## Ge2As2Te4S (R3m): setting minimum direct gap by biaxial strain in the (0001) plane

Search over biaxial strain in the (0001) plane for Ge2As2Te4S (R3m). Target minimum direct gap: 0.51 eV ± 0.01 eV. Method LDA, program CP2K 2026.2. Runs are possible only at -1, 0, +1 and +2 %.

The first calculation, at 0 %, returns 0.46 eV.

The value is below target. To find the direction, a second run at +1 % gives 0.42 eV.

A straight line through the last two runs reaches the target near −1.2 %. Nearest available setting −1 % gives 0.51 eV.

That meets the target of 0.51 eV within tolerance. Search closed after three runs.

Below is each run from this entry, listed in the order it was made.

```
strain (%)  minimum direct gap (eV)
0                              0.46
1                              0.42
−1                             0.51
```